Which of 14 crystals that contain lead has a density of 11.6 g/cm³, within 0.2 g/cm³? We calculated the density with SevenNet-l3i5 in SevenNet, one candidate at a time.

The candidates and their previously known mean atomic mass are as follows.

```
candidate	structure	mean atomic mass (u)
Nb2Pb4O9	P-3m1	77.24
SrPbS2O6	Pm	45.49
Pb2OF2	Cmmm	93.68
CdPtPb	P-43m	171.56
ZrPb4O6	R-3c	92.37
TiMoPb2O6	Fm-3m	65.42
CaHf2PbO6	P4/mmm	70.03
La2ZrPbO6	R-3	67.22
BaSn3Pb2O9	P4/mmm	70.12
Rb2CdPbCl6	P4/mmm	70.32
TiNbPb2O6	P4/mmm	65.12
MgPbSb4O12	P-31m	50.59
CaPbBi2	P4/mmm	166.31
ZrTi2Pb3O9	P4mm	63.50
```

Earlier results establish a tendency within crystals that contain lead: those with a higher mean atomic mass mostly have a higher density. The candidates were chosen with this in mind.

1. For CaPbBi2, the first candidate, the calculation yields 8.8 g/cm³.
2. With the value below the target, the search moved to CdPtPb, a crystal with a higher mean atomic mass (171.56 u), which gives 11.5 g/cm³.

This agrees with the target of 11.6 g/cm³ within the tolerance, so this crystal is the one sought, identified after two runs.